Dependence of the volume per atom of Al2SbP (R3m) on biaxial strain in the (0001) plane

For Al2SbP (R3m), we seek the biaxial strain in the (0001) plane at which the volume per atom comes to 25.60 Å³ within 0.04 Å³, using PBE calculations in GPAW. Calculations are available only at -1, -0.5, 0, +0.5 and +1 %, so the answer must be chosen from these settings.

At +0.5 %, the starting point, the result is 25.41 Å³. Because stretching a crystal usually gives it more volume, a value that is too low calls for a move to +1 %. That setting gives 25.60 Å³. This agrees with the target of 25.60 Å³ within the tolerance, so the search ends after two runs.